We seek the share of Zr replaced by Hf at which the lattice parameter a of Zr3TiO8 (I-42m) reaches 5.103 Å within 0.003 Å, using calculations with MACE-MPA-0 in MACE. Calculations are available only at 0, 33.3, 66.7 and 100 %.

The first run, at 33.3 %, gives 5.085 Å. The result is below the target. To find the direction, a second run is made at 0 %, which gives 5.101 Å. The result matches the target of 5.103 Å within tolerance, and no further runs are needed.